Here we search for the uniaxial strain along y at which the band gap of TlCdBr3 (cubic perovskite) equals 0.74 eV to within 0.01 eV, using PBE in the unnamed code. Calculations are only available at the following settings: 0, +0.71, +1.99 and +4.4 %.

The starting point is 0 %, with a result of 0.81 eV. A first run at the outermost setting gave a value that was too high. The only way to go from there is toward the other end, so we tried +1.99 % next and got 0.74 eV. That is within the tolerance, so the search stops here.